# The Young's modulus of crystals that contain zirconium: a search for a target value

Which of 14 crystals that contain zirconium has a Young's modulus of 75.44 GPa, within 8.00 GPa? To find out, the Young's modulus is calculated for one candidate at a time with MACE-MPA-0+D3(BJ) in MACE. From earlier calculations, we know the volume per atom of each candidate. The values are collected in the table below.

```
candidate             structure  volume per atom (Å³)
ZrGeO4                   Pmn2_1                11.325
Y2MgZrO6                 P2_1/c                12.326
ZrHf2TiBr4N4               Fmm2                20.229
ZrPbBi2O6                    R3                16.008
BaZrO3         cubic perovskite                15.171
ZrHfTi2S8                    Pm                18.381
Mg2ZrHfTi2O10                Cm                12.533
Ba2ZrTiO6                 Fm-3m                13.958
ZrSn3Se8                  P-3m1                25.480
ZrNiSn             half-Heusler                18.790
Sr2ZrHfO6                  C2/m                13.934
ZrSeS                      P3m1                23.353
Ca2ZrPbO6                P4/mmm                14.609
ZrTiP2Cl2                    Pm                23.118
```

Since earlier results for crystals that contain zirconium show that a larger volume per atom mostly goes with a lower Young's modulus, the volume per atom of each candidate serves as a guide in choosing which one to try.

Taking ZrSeS first, we obtain 55.78 GPa.

The result falls short of the target. We therefore choose ZrTiP2Cl2, with its smaller volume per atom of 23.118 Å³, and the calculation gives 31.72 GPa.

The calculation for ZrTiP2Cl2 goes against the rule of thumb, since the result moved away from the target. Other factors besides the volume per atom matter, but we continue the search. Being below the target, the result points toward a smaller volume per atom, so we calculate ZrHf2TiBr4N4 (20.229 Å³) and find 73.25 GPa.

This is within the tolerance around the target of 75.44 GPa, so the crystal sought has been found.